Using GPAW at the WC level, we searched for the pressure giving Zn3HgS4 (Pm) a minimum direct gap of 1.226 eV, within 0.009 eV. Relaxation of the structures had been done with PBEsol ahead of these runs. The settings open to us are limited to 0, 1.5, 3, 4.5 and 6 GPa.

We started at 0 GPa, which gives 1.086 eV. Starting from an extreme setting gave a value below the target. That leaves only the settings on one side, and 3 GPa comes next, at 1.185 eV. From the last two runs, a linear estimate gives roughly 4.2 GPa. The run at 4.5 GPa, the closest available, yields 1.229 eV. That falls within the tolerance, which ends the search after three runs.